This search asks at which biaxial strain in the (001) plane NiCu (I4_1/amd) reaches a density of 8.87 g/cm³, within 0.01 g/cm³. MACE 0.3.16 with MACE-MPA-0 supplies the values. Only the settings 0, +0.75, +1.5 and +2.25 % are available for a run, and the search stays within them.

The first run, at 0 %, gives 8.91 g/cm³. At this point the value is too high. The next run uses +1.5 %, because stretching a crystal usually lowers its density, and it gives 8.83 g/cm³.

Drawing a straight line through the last two results, we expect the target at about +0.75 %. The closest setting we can use is +0.75 %, which yields 8.87 g/cm³. That is close enough to the target of 8.87 g/cm³, and the search ends here.